To find at which biaxial strain in the (100) plane the density of CrP (Pnma) comes to 5.90 g/cm³, within 0.02 g/cm³, we ran calculations with PBE in Quantum ESPRESSO. Runs are possible at -4.5, -3, -1.5 and 0 % and at no other setting.

A first run at 0 % gives 5.68 g/cm³. With the result too low, the choice of the next setting follows from the fact that stretching a crystal usually lowers its density. Running −3 % gives 5.90 g/cm³. This is within the tolerance, so the search ends here after two runs.